## Finding the biaxial strain in the (0001) plane at which TaNb2CN2 (P3m1) reaches a target volume per atom

To find the biaxial strain in the (0001) plane that brings the volume per atom of TaNb2CN2 (P3m1) to 10.89 Å³ (tolerance 0.02 Å³), we ran a series of PBEsol calculations in VASP. Within this study, runs can be made at 0, +0.5, +1 and +1.5 % and at no other setting.

A first calculation at 0 % results in 10.84 Å³. At this stage the result was too low. It is known that stretching a crystal usually gives it more volume, so +0.5 % was chosen next, giving 10.93 Å³. Neither 0 % nor +0.5 %, which are neighbouring settings, gives a result within the tolerance, although the target of 10.89 Å³ lies between their values. The closest result is that of +0.5 %, namely 10.93 Å³. A linear estimate between the two points gives about +0.28 %.